Using PBEsol in VASP 6.6.1, we look for a crystal with an effective hole mass of 0.154 mₑ, within 0.030 mₑ, among 13 crystals of space group P3m1. The candidates are calculated one by one. We start from the band gap of each candidate, which earlier calculations provide. The values are collected below.

\begin{tabular}{lr}
\hline
candidate & band gap (eV) \\
\hline
MgZnPI & 0.770 \\
Mg3ZnSe4 & 1.867 \\
HgPbSe2 & 0.325 \\
Mg2Cd4SeS5 & 0.927 \\
Mg2Zn3BeTe6 & 1.492 \\
MgBeCd2Te4 & 1.218 \\
RbK2Nb3O9 & 2.202 \\
Mg2HgTe2S & 0.616 \\
Cd3HgSeS3 & 0.300 \\
YAl7N8 & 2.596 \\
Mg3HgTe2SeS & 0.506 \\
Ga2CS & 1.117 \\
MgCd3TeSe3 & 0.600 \\
\hline
\end{tabular}

To choose the next candidate, we use a trend seen in earlier results for crystals of space group P3m1: those with a larger band gap mostly have a larger effective hole mass.

First we calculate Mg3HgTe2SeS and obtain 0.213 mₑ.

The result is above the target. We therefore pick a crystal with a smaller band gap, HgPbSe2 (0.325 eV), and get 0.517 mₑ.

This goes against the rule of thumb: HgPbSe2 takes us further from the target. Clearly the band gap is not the only factor, and the search goes on. We need a lower result, which points to a smaller band gap. Cd3HgSeS3, with 0.300 eV, gives 0.144 mₑ.

We are within the tolerance now, so the search stops here with this crystal after three runs.